Among 13 crystals that contain strontium, we looked for a bulk modulus of 62.0 GPa to within 6.0 GPa, calculating one candidate at a time with PBEsol in Quantum ESPRESSO 7.5. From earlier calculations we had the following values of formation energy for the candidates.

```
candidate             structure  formation energy (eV/atom)
Sr4SeS3                   Pm-3m                     -2.1661
SrZnAsF                  P4/nmm                     -1.9073
SrPb3S4                   Pm-3m                     -0.9893
SrSi                       Cmcm                     -0.5179
Sr2VAlO6                  Fm-3m                     -2.9585
SrWO4                    I4_1/a                     -2.7029
SrAg2Ge2                 I4/mmm                     -0.3847
BaSrNb2O6                 Fm-3m                     -2.9562
SrMoO3         cubic perovskite                     -2.5197
Ba2SrHg3                  P-3m1                     -0.5705
Ba2SrAl3Ge3H3                R3                     -0.5633
SrGe2PbO6                 Fm-3m                     -1.8843
Sr2CaAsBr3               P4/mmm                     -1.9147
```

Earlier results had shown that, for crystals that contain strontium, the formation energy and bulk modulus mostly move in opposite directions, a higher formation energy going with a lower bulk modulus. This informed the choice. For SrWO4, the first candidate, the result was 72.5 GPa. The value was above the target. We moved to a higher formation energy and took SrMoO3 (-2.5197 eV/atom), which gave 203.3 GPa. The result for SrMoO3 moved away from the target, against the rule of thumb, so the formation energy was not all that counted. The search went on. Since the result was too high, we chose SrSi, with a higher formation energy (-0.5179 eV/atom). Its result was 47.2 GPa. The last two results, on a straight line, pointed to a formation energy of about -0.7077 eV/atom. Among those left, Ba2SrHg3 (-0.5705 eV/atom) was nearest. Its result was 30.0 GPa. Against the rule of thumb, Ba2SrHg3 took the result further from the target. The formation energy alone did not decide it, and we continued. Since the result was too low, we chose SrPb3S4, with a lower formation energy (-0.9893 eV/atom). Its result was 58.9 GPa. This was the crystal we were looking for, so the search ended after five runs.